Search over the share of Ga replaced by In for Ga2C3N6 (R-3c), target lattice parameter a 5.9681 Å, tolerance 0.0200 Å. Method PBEsol, program Quantum ESPRESSO. Available settings for the runs: 0, 25, 50, 75 and 100 %. No other values can be run.

Run 1, at 100 %, gives 6.0838 Å.

The starting setting was the end of the available range, and its value was too high. The search can move in one direction only. Next: 75 %, giving 5.9601 Å. That meets the target 5.9681 Å within tolerance. Search stopped after two runs.